The mean nearest-neighbour distance of TiAl3 (Cu3Au type) as a function of the strain along [110] under uniaxial stress

The target is a mean nearest-neighbour distance of 2.736 Å for TiAl3 (Cu3Au type), with a tolerance of 0.004 Å. The setting to be varied is the strain along [110] under uniaxial stress. All runs use mBEEF in VASP 6.6.1. Calculations are available only at the following settings: -3, -2, -1 and 0 %.

The search starts at 0 %, which gives 2.790 Å.

So far the result is too high. It is known that stretching a crystal usually moves its atoms apart. The search therefore moves to -2 %. The value there is 2.734 Å. This lies within the tolerance of the target, so the search ends.